The question is at which biaxial strain in the (0001) plane the in-plane stress of Cd4Te2SeS (P3m1) comes to 1.0 GPa, within 0.1 GPa. It was answered by calculations with WC using Quantum ESPRESSO 7.5. Calculations can be performed only at the following settings: -1.5, -0.75, +0.75 and +1.5 %.

At -0.75 %, the first calculation yielded -0.6 GPa. Because more stretching needs more tensile stress, a value that is too low indicates on which side the next setting should lie. Accordingly, +1.5 % was tried, with a result of 1.1 GPa. This lies within the tolerance, and the search was ended after two runs. Exactly 1.0 GPa would be obtained at about +1.368 %, according to interpolation between the runs.